The search covers 13 indium-doped crystals and seeks a substitution energy of 2.11 eV, within 0.10 eV. Each step is one PBE calculation in VASP.

Table: distance to the site's neighbours for each candidate, from earlier calculations.

\begin{tabular}{lrrr}
\hline
candidate & crystal structure & defect & mean distance to neighbours (Å) \\
\hline
ScCuSi & P-62m & In-doped, cell of 27 atoms & 2.7300 \\
PdPt3Si2 & C222 & In-doped, cell of 24 atoms & 2.7883 \\
AlFe3 & Fm-3m & In-doped, cell of 32 atoms & 2.5798 \\
KAgMo2C2 & P-6m2 & In-doped, cell of 24 atoms & 3.0979 \\
SnO2 & P4\_2/mnm & In-doped, cell of 24 atoms & 2.1671 \\
MoN & P6\_3/mmc & In-doped, cell of 32 atoms & 2.3668 \\
Si7Ge2C3 & Cm & In-doped, cell of 36 atoms & 2.5144 \\
SnSe & rock salt & In-doped, cell of 32 atoms & 3.0361 \\
Zr2AlN & P6\_3/mmc & In-doped, cell of 32 atoms & 3.1505 \\
MgSnAs2 & I-42d & In-doped, cell of 32 atoms & 2.6663 \\
AlGaO3 & R3c & In-doped, cell of 40 atoms & 2.1634 \\
Li2ZnSi3 & P3m1 & In-doped, cell of 24 atoms & 2.7277 \\
TaSiC2 & P3m1 & In-doped, +1.5\% biaxial strain in the (0001) plane, cell of 32 atoms & 2.2148 \\
\hline
\end{tabular}

Guide: among indium-doped crystals, earlier results link a larger distance to the site's neighbours with a lower substitution energy in most cases.

1. Starting with In-doped KAgMo2C2, the calculation gives -0.97 eV.
2. Since the value is too low, the next candidate has a smaller distance to the site's neighbours: In-doped TaSiC2, with 2.2148 Å. Result: 2.12 eV.

With this result the target 2.11 eV is met, and this crystal is the answer.